11 crystals that contain magnesium are candidates. Target basal-plane lattice thermal conductivity at 300 K: 22 W/(m K), within 1 W/(m K). Each is calculated in turn with PET-OMat-S+D3(BJ) in UPET 0.3.1. The candidates, with mean atomic mass as already known:

```
candidate           mean atomic mass (u)
CsMgSb (P4/nmm)                    92.99
SrMg2Sb2 (P-3m1)                   75.95
MgS (P6_3mc)                       28.18
KMgSb (P4/nmm)                     61.72
MgZn2S3 (R3m)                      41.87
MgZnTe2 (P-4m2)                    86.22
MgZn2TeSe2 (P3m1)                  73.43
CaMg2Bi2 (P-3m1)                  101.33
MgZn2Te2Se (I-4m2)                 81.54
BaMg2P2 (P-3m1)                    49.58
Mg2TeSe (I-42d)                    63.80
```

Among crystals that contain magnesium, a higher mean atomic mass has mostly gone with a lower basal-plane lattice thermal conductivity at 300 K in earlier results. The choice follows this. Run 1 is KMgSb, with basal-plane lattice thermal conductivity at 300 K at 5 W/(m K). The value lies below the target, and a candidate with a lower mean atomic mass is taken: MgS (28.18 u), which gives 22 W/(m K). That meets the target. The search ends with this crystal after two runs.